# Choice of the strain along [100] under uniaxial stress for a prescribed mean nearest-neighbour distance of CuBiSCl2 (Cmcm)

The target is a mean nearest-neighbour distance of 2.5027 Å ± 0.0006 Å for CuBiSCl2 (Cmcm). The strain along [100] under uniaxial stress is varied and each setting is evaluated with LDA in CP2K 2026.2. Calculations are available only at the following settings: -2, -1, 0, +1 and +2 %.

An initial run at 0 % gives 2.5088 Å. The result so far is too high. Given that stretching a crystal usually moves its atoms apart, -1 % is chosen next and yields 2.5056 Å. A straight line through the last two runs reaches the target at about -1.9 %. The nearest available setting, -2 %, gives 2.5028 Å. As this is within tolerance of the target value, no further runs are needed.